Goal: an effective electron mass of 0.07 mₑ (tolerance 0.01 mₑ) among 12 crystals that contain gallium. Method: PBE in GPAW 26.7.0, one candidate per run.

The minimum direct gap of each candidate is known from earlier calculations and is listed below.

| candidate | minimum direct gap (eV) |
|---|---|
| Ga3AlAs4 (Pm) | 0.442 |
| ScAlGa2O6 (Cm) | 2.720 |
| AlGa2InO6 (Cm) | 2.084 |
| AlGaAg2Te4 (I-4) | 0.580 |
| AlGaIn2Se6 (Cm) | 0.833 |
| YGaN2 (P-4m2) | 1.669 |
| ScGaN2 (R3m) | 2.152 |
| Al3Ga2Sb3As2 (Cm) | 0.386 |
| AlGa2InSe6 (Cm) | 0.475 |
| AlGa5As6 (R3) | 0.371 |
| Al2GaN3 (I4/mmm) | 3.134 |
| Ga3As2P (P6_3mc) | 0.487 |

Among crystals that contain gallium, earlier results indicate that a larger minimum direct gap usually comes with a larger effective electron mass. This tells me which candidate to try. I began with AlGa5As6, whose effective electron mass I calculated as 0.03 mₑ. Since the value falls short of the target, I took AlGaAg2Te4, whose minimum direct gap is larger at 0.580 eV. The result was 0.07 mₑ. For AlGaAg2Te4 I obtained 0.07 mₑ, which meets the target. In total I needed two runs.